# Picking one of the films that contain germanium by its work function

Which of 14 films that contain germanium reaches a work function of 3.944 eV, within 0.030 eV? We compute candidates one by one using PBE in GPAW.

Earlier calculations give the mean nearest-neighbour distance for each candidate, listed in the table below.

```
candidate      crystal structure                    film  mean nearest-neighbour distance (Å)
Ru2SiGe(100)                P2_1                   4.8 Å                                2.439
Co2SiGe(100)                P2_1                   4.5 Å                                2.349
WSiGe(110)                     –  9 Å, Ge at the surface                                2.561
CoNiSiGe(010)             Pmn2_1                   5.3 Å                                2.349
CoGe2(10-10)           CdI2 type                   7.9 Å                                2.318
TiSiGe(001)                 C2/c                   6.5 Å                                2.585
CoPtSiGe(100)               P2_1                  14.4 Å                                2.378
SrGe2(11-20)           CdI2 type                   6.3 Å                                2.848
Zr2SiGe(010)              P2_1/m                   3.9 Å                                2.630
CoIrSiGe(100)               P2_1                  13.9 Å                                2.344
MnNiGe(11-20)           P6_3/mmc                   4.1 Å                                2.517
MnGeSn(100)               P4/nmm                   4.3 Å                                2.653
PdGe(010)                   Pnma                   5.4 Å                                2.491
Pt2Ge(10-10)               P-62m                  11.9 Å                                2.501
```

The choice follows a trend from earlier results: in films that contain germanium, the mean nearest-neighbour distance and work function mostly move in opposite directions, so a larger mean nearest-neighbour distance points to a smaller work function.

We start with CoIrSiGe(100) and get 4.541 eV.

Since the value is too high, we try TiSiGe(001), which has a larger mean nearest-neighbour distance (2.585 Å). Result: 3.934 eV.

This is the crystal we want, and the search ends.